Setting the mean nearest-neighbour distance of AlGa2BN4 (Pm) by adjusting the biaxial strain in the (001) plane

We want the biaxial strain in the (001) plane at which AlGa2BN4 (Pm) has a mean nearest-neighbour distance of 1.7295 Å, give or take 0.0010 Å, and find it with LDA in SIESTA. The runs are restricted to -3, -2, -1 and 0 %. No other settings can be used.

The first run, at 0 %, gives 1.7367 Å.

The value so far is too high. Since stretching a crystal usually moves its atoms apart, the next run moves to −2 %, which gives 1.7269 Å.

On a straight line through the two most recent points, the target would be met at about −1.5 %. The closest available setting, −1 %, gives 1.7317 Å.

The target of 1.7295 Å sits between the values for the adjacent settings −2 % and −1 %, and neither lies within the tolerance. The search therefore stops with no setting found. The best of the two is −1 %, at 1.7317 Å, and linear interpolation suggests the target would be reached at about −1.5 %.